**Determination of the strain along [0001] under uniaxial stress at which ZnCdSiGeO6 (R3) attains a specified band gap**

The band gap of ZnCdSiGeO6 (R3) is to be brought to 2.94 eV, within 0.01 eV, by adjusting the strain along [0001] under uniaxial stress. Each run is an r2SCAN+rVV10 calculation in VASP 6.6.1. All structures used here had first been relaxed with r2SCAN. Results can be obtained at 0, +1, +2 and +3 % and at no other setting.

Starting at 0 %, one obtains 3.14 eV. At the extreme setting used first, the value was too high. This leaves only the settings on one side to be tried. The run at +1 % gives 3.08 eV. From the last two runs, a linear estimate puts the target at about +3.3 %. At +3 %, the nearest setting to this, the result is 2.94 eV. This falls within the tolerance of the target, so the search ends.

For reference, the runs are set out below in the order in which they were made.

```
strain (%),band gap (eV)
0,3.14
1,3.08
3,2.94
```